What we set out to find was the pressure that brought the mean nearest-neighbour distance of HfSnPb2O6 (P4/mmm) to 2.219 Å within 0.002 Å, using MACE-MPA-0 calculations in MACE. Only the settings 0, 2.5, 5 and 10 GPa are admissible for the calculations.

At 0 GPa, the starting point, the calculation gave 2.231 Å. Since pressure usually brings the atoms closer together, and our value was too high, we went to 2.5 GPa next. It came out at 2.220 Å. So we had hit the target within the tolerance and stopped.